# Search over strain along [0001] under uniaxial stress for a target electronic permittivity in GaAlN2 (P3m1)

At which strain along [0001] under uniaxial stress does the electronic permittivity of GaAlN2 (P3m1) come to 5.111, within 0.004? We answer this with PBEsol runs in VASP 6.6.1. We can run the calculations only at -1, 0, +1 and +2 %.

Starting point 0 %. Result: 5.133. The result lies above the target. To find out which way to go, we run at +1 % and get 5.160. The linear estimate from the last two runs points to −0.8 %. We run at −1 %, the closest setting we have, and get 5.111. This meets the target of 5.111, so no further runs are needed.